Using PBEsol in Quantum ESPRESSO, we search for the biaxial strain in the (001) plane that brings the volume per atom of MgZnO2 (P4/mmm) to 9.73 Å³, accepting any result within 0.03 Å³. Only the settings -3, -1.5, 0, +1.5 and +3 % are available for runs.

A first run at -1.5 % yields 9.39 Å³.

Our current value was too low. Physics helps here: stretching a crystal usually gives it more volume. That fixes the side of the next setting, 0 %, and the run there gave 9.55 Å³.

A linear estimate from the two most recent runs gives about +1.7 %. The nearest available setting is +1.5 %, which yields 9.71 Å³.

This lies close enough to the target value of 9.73 Å³, so no further runs are needed.